Picking a crystal with a given effective electron mass from crystals of space group Cm that contain oxygen

We are looking for a crystal among 17 crystals of space group Cm that contain oxygen with an effective electron mass of 0.472 mₑ, give or take 0.060 mₑ. Each candidate is calculated in turn with LDA in SIESTA.

The table below lists the band gap for each candidate, as found in earlier calculations.

\begin{tabular}{lr}
\hline
candidate & band gap (eV) \\
\hline
Sc2InBiO6 & 2.102 \\
CdSn5O6 & 0.372 \\
MgGa2In2CdO8 & 1.383 \\
ScTaNbAlO8 & 3.245 \\
Mg3HgO4 & 0.661 \\
Mg3CdO4 & 1.381 \\
TaNb3N4O4 & 1.700 \\
In4Si2GeSnO14 & 2.147 \\
Mg2Zn5CdO8 & 0.989 \\
MgGeO2 & 1.137 \\
YSc2InO6 & 3.232 \\
Li3TaNb2O9 & 2.430 \\
Rb3TaNb2O9 & 1.764 \\
Si2Sn2SO7 & 0.485 \\
Zr2TiGeO8 & 3.199 \\
Zr2Si2SO7 & 2.695 \\
CrW3O12 & 0.970 \\
\hline
\end{tabular}

For crystals of space group Cm that contain oxygen, earlier results suggest that the band gap and the effective electron mass tend to rise together: a larger band gap mostly means a larger effective electron mass. That guides which candidate to try.

We start with Zr2Si2SO7, which gives 1.652 mₑ.

The result is above the target, so we move to a smaller band gap and try Si2Sn2SO7, at 0.485 eV. It gives 0.293 mₑ.

From the last two results, a straight line suggests a band gap of about 0.776 eV. Among the remaining crystals, Mg3HgO4 with 0.661 eV is closest. It gives 0.273 mₑ.

For Mg3HgO4, the value went the wrong way despite the rule of thumb. Clearly the band gap does not tell the whole story, but we keep going. Since that falls short, we go for a larger band gap. CrW3O12, with a band gap of 0.970 eV, gives 0.456 mₑ.

This is close enough to the target of 0.472 mₑ, so the search ends with this crystal after four runs.